Transverse speed of sound as a selection criterion for crystals that contain magnesium

This section describes a search among 13 crystals that contain magnesium for a transverse speed of sound of 3.8 km/s, with a tolerance of 0.1 km/s. Calculations are performed with PET-OMat-S in UPET 0.3.1, one candidate at a time.

Earlier calculations provide the volume per atom for each candidate. These values are collected below.

| candidate | structure | volume per atom (Å³) |
|---|---|---|
| Mg4SnTeSe4 | R3m | 23.355 |
| MgCdO2 | P4/mmm | 12.039 |
| Mg3Te2S | C2/m | 23.687 |
| CaMg3H8 | Immm | 11.506 |
| MgAs4 | P2_1/c | 24.053 |
| SrMg2Bi2 | P-3m1 | 32.887 |
| MgGeAs2 | Pna2_1 | 25.648 |
| MgSnS2 | Pmmm | 21.612 |
| Mg3Al | Cu3Au type | 21.020 |
| MgAuSb | half-Heusler | 23.174 |
| Mg3Sn2PbSe6 | C2/m | 24.845 |
| MgMnSe2 | P-4m2 | 26.262 |
| Mg2Fe3Co3C2 | P4mm | 10.901 |

Candidates are selected using a trend found in earlier results for crystals that contain magnesium: those with a larger volume per atom mostly have a lower transverse speed of sound.

The first candidate is Mg4SnTeSe4, for which a transverse speed of sound of 2.7 km/s is obtained. A smaller volume per atom is sought in the next candidate because the last result lies below the target. This leads to MgCdO2, with 12.039 Å³, which gives 3.3 km/s. The last result falls short of the target. A candidate with a smaller volume per atom is therefore calculated: Mg2Fe3Co3C2 (10.901 Å³), which yields 3.9 km/s. The target is met by Mg2Fe3Co3C2, with a value of 3.9 km/s. The search required three runs.